Searching among crystals that contain yttrium for a wanted effective electron mass

Here we search 10 crystals that contain yttrium for one with an effective electron mass of 0.296 mₑ, with a tolerance of 0.010 mₑ. Each step is a PBEsol calculation in SIESTA for a single candidate. Before these calculations, the crystal structures had been relaxed with a different method, r2SCAN. From earlier calculations, we already know the band gap of each candidate. They are listed here.

| candidate | structure | band gap (eV) |
|---|---|---|
| Y2HfO5 | Cmcm | 4.2 |
| Y2ScGaN4 | Cm | 0.7 |
| Y3AlInN5 | Cm | 1.1 |
| Ba2YScSe5 | Cmc2_1 | 1.5 |
| YSc2Ga2N5 | R3m | 0.4 |
| Ba4Y2ScInSe10 | Cm | 1.5 |
| LaYAl2O6 | R3 | 3.9 |
| LuYSiGeO7 | P1 | 4.3 |
| YNbSiGeO8 | I-4m2 | 2.7 |
| Y3AlN4 | Pm | 1.8 |

A useful pattern from earlier results: among crystals that contain yttrium, a larger band gap mostly comes with a larger effective electron mass. We will use this as a guide. We start with YSc2Ga2N5. The calculation gives 0.280 mₑ. Since the value falls short, we look for a larger band gap. Y2ScGaN4 has 0.7 eV, and its result is 0.298 mₑ. This is within the tolerance of the target, so this crystal is the one we were looking for.